For CaTiO3 (cubic perovskite), we search for the pressure that yields a density of 4.164 g/cm³ within 0.010 g/cm³, running LDA calculations in CP2K. Only the settings 0, 4, 8, 12 and 16 GPa enter the calculations, so the answer must come from among them.

We begin at 0 GPa and obtain 4.084 g/cm³. The current result is too low, and pressure raises the density. The next run therefore uses 4 GPa and yields 4.161 g/cm³. With this result inside the tolerance, the search concludes.